At what thickness of a film with (101) faces does the density of states near the Fermi level of FeNi (P4/mmm) reach 0.777 states/eV per atom, to within 0.010 states/eV per atom? We answer this with PBE calculations in VASP 6.6.1. Since calculations could be done at 4.1, 8.2, 12.3 and 16.5 Å only, the question must be answered among these values.

A first calculation at 12.3 Å yields 0.819 states/eV per atom. The value is above the target. With only one point we cannot tell the direction, so we try 8.2 Å as well, which gives 0.916 states/eV per atom. We moved away from the target, so we reverse and run at 16.5 Å. The result is 0.782 states/eV per atom. That is close enough to 0.777 states/eV per atom, and the search stops after three runs.